PBE calculations in VASP are used to find the shear strain between [1-100] and [0001] at which Li2BrCl (R-3m) has a mean nearest-neighbour distance of 2.6240 Å, to within 0.0020 Å. Runs are limited to 0, +0.75, +1.5 and +2.25 %.

The first run, at 0 %, gives 2.6439 Å. First run at an extreme setting: the value is too high. All remaining settings lie on one side of it. Next is +0.75 %, with a result of 2.6336 Å. Drawing a straight line through the last two results gives about +1.45 %. +1.5 % is the nearest setting and yields 2.6232 Å. That is near enough to 2.6240 Å, so the search ends after three runs.

The table gives every run in the order it was carried out.

```
strain (%)  mean nearest-neighbour distance (Å)
0                                        2.6439
0.75                                     2.6336
1.5                                      2.6232
```